SrFe2As2 (I4/mmm): pressure required for a given mean nearest-neighbour distance

At which pressure does the mean nearest-neighbour distance of SrFe2As2 (I4/mmm) come to 2.449 Å, within 0.002 Å? This is determined by calculations with PBEsol in VASP. The available settings are limited to 0, 2.5, 5 and 10 GPa, and no runs are possible in between.

The initial calculation is made at 0 GPa and returns 2.476 Å. The result so far is too high, and pressure usually brings the atoms closer together. On that basis the search continues with 2.5 GPa, which returns 2.461 Å. Fitting a straight line to the last two results puts the target near 4.5 GPa. A run at 5 GPa, the nearest available setting, yields 2.450 Å. The search ends at 5 GPa, where the value is 2.450 Å. Three runs were needed.